Which of 14 single layers that contain selenium has an electron affinity of 4.69 eV, to within 0.06 eV? To answer this, candidates are calculated one after another with LDA, using Quantum ESPRESSO 7.5. The geometries were not relaxed in the present calculations. They had been relaxed earlier with PBE+D3(BJ). The candidates and their band gaps, as known from earlier calculations, are summarised below.

| candidate | band gap (eV) |
|---|---|
| Zr3HfSe8 | 0.3 |
| ZrSe2 | 0.3 |
| PtSe2 | 1.3 |
| WSe2 | 1.6 |
| Bi2Se2S | 0.9 |
| As2Se3 | 0.7 |
| MoSe2 | 1.6 |
| WMoSe4 | 1.5 |
| Al2SeS | 2.0 |
| ZrHf3Se4S4 | 0.5 |
| GaSe | 1.9 |
| In4Te2SeS | 1.3 |
| ZrHfSe4 | 0.3 |
| Hf3TeSe5 | 0.3 |

Earlier results for single layers that contain selenium show that those with a larger band gap mostly have a smaller electron affinity, and this guides the choice of candidates.

The search started from WSe2, for which the calculated electron affinity is 3.72 eV.

The result lies below the target. Accordingly, As2Se3 was selected, whose band gap of 0.7 eV is smaller. Its calculation yielded 4.66 eV.

This identifies the crystal sought, and no further candidates need to be examined.